## Finding the share of N replaced by O that gives ZrHfN2 (C2/m) a target lattice parameter b

At what share of N replaced by O does ZrHfN2 (C2/m) reach a lattice parameter b of 3.2250 Å, to within 0.0009 Å? Calculations with PET-OMat-S in UPET 0.3.1 can settle this. You can't pick an arbitrary value here. Runs are possible only at 0, 6.25, 12.5 and 25 %.

At 6.25 % the result is 3.2223 Å.

This falls short of the target. To find out which way to move, the next run is at 0 %, and it comes out at 3.2246 Å.

That is within the tolerance, so the search stops here.